For Si5SnC6 (P3m1) we ask which strain along [0001] under uniaxial stress gives a mean nearest-neighbour distance of 1.886 Å within 0.002 Å. The answer comes from a series of PBE calculations carried out in VASP. Our choice is restricted to -2, -1, 0, +1 and +2 %, because these are the only settings at which a run can be done.

At 0 %, the starting point, the result is 1.908 Å. So far the result is too high. We know that stretching a crystal usually moves its atoms apart, and this tells us which side to move to. The next setting is −1 %, and it gives 1.897 Å. A straight line through the last two runs reaches the target at about −2.0 %. The nearest setting available is −2 %, and it gives 1.887 Å. This is close enough to 1.886 Å, so the search is complete after three runs.